The goal is a lattice parameter a of 3.1094 Å for Nb2C (CdI2 type), within 0.0030 Å. We vary the pressure and calculate with PBE in Quantum ESPRESSO 7.5. Calculations are available only at 0, 3, 6 and 12 GPa.

The first run, at 0 GPa, gives 3.1378 Å.

Because pressure usually shortens the lattice parameters, a result that is too high points to 6 GPa. That setting gives 3.1112 Å.

The tolerance is met, and the search ends here.